The task is to find a crystal among 14 crystals of three elements whose effective electron mass is 0.389 mₑ. A deviation of 0.020 mₑ is allowed. We calculate one candidate after another with rSCAN in GPAW. The atomic positions and cells had already been relaxed with PBE. The table below lists the minimum direct gap of each candidate from earlier calculations.

| candidate | structure | minimum direct gap (eV) |
|---|---|---|
| InBN2 | P3m1 | 1.031 |
| Al2SbAs | P-4m2 | 1.029 |
| Zn2In2O5 | P6_3/mmc | 1.146 |
| Mg2In2O5 | P6_3/mmc | 2.074 |
| Al5BP6 | Cm | 1.458 |
| Tl3SbO3 | R3m | 2.056 |
| YGaN2 | P3m1 | 1.392 |
| Tl3SbS3 | R3m | 1.822 |
| Na5Sr2As3 | I4/mmm | 0.801 |
| TiSiO4 | Cmmm | 1.480 |
| HfGeO4 | Cmmm | 2.005 |
| ZnSiO3 | R32 | 4.057 |
| GeSnO4 | Pmmm | 0.960 |
| Al3SbAs2 | Imm2 | 1.437 |

Earlier data on crystals of three elements help here. In these, the effective electron mass is mostly larger where the minimum direct gap is larger. This tells us which candidate to try.

The first calculation is for Al3SbAs2. It gives 0.338 mₑ. This is too low. So we pick a crystal with a larger minimum direct gap: TiSiO4, with 1.480 eV. It gives 0.905 mₑ. The result is above the target. The next candidate should have a smaller minimum direct gap. We take Al5BP6, whose minimum direct gap is 1.458 eV. It gives 0.390 mₑ. The result is close enough to the target. This crystal is the answer.